The aim is to find which of 12 crystals of three elements has an elastic constant C44 of 25.20 GPa, within 2.00 GPa. The elastic constant C44 is calculated for one candidate at a time with r2SCAN in GPAW.

Values of the formation energy from earlier calculations are available for the candidates and are summarised below.

| candidate | structure | formation energy (eV/atom) |
|---|---|---|
| CsGeI3 | cubic perovskite | -1.0585 |
| LiInSn | half-Heusler | -0.3028 |
| HfTaSi2 | P4/mmm | -0.3170 |
| KSnAs | P6_3mc | -0.4998 |
| LiAlGe | half-Heusler | -0.3464 |
| BaCd2As2 | P-3m1 | -0.7938 |
| Li2InNi | F-43m | -0.2025 |
| GaBP2 | P-4m2 | -0.2522 |
| Cd3Se2S | I-4m2 | -0.7724 |
| Ga2BP3 | P3m1 | -0.2584 |
| Li2IBr | P4/mmm | -1.6390 |
| GaTlTe2 | I4/mcm | -0.4580 |

Among crystals of three elements, a higher formation energy has mostly gone together with a higher elastic constant C44 in earlier results, and the choice was made accordingly.

1. CsGeI3 is calculated first. Its elastic constant C44 is 10.42 GPa.
2. Since the value is too low, the next candidate should have a higher formation energy. BaCd2As2 (-0.7938 eV/atom) is chosen and gives 26.18 GPa.

The search ends here, as this crystal fits the target. In total, two runs were made.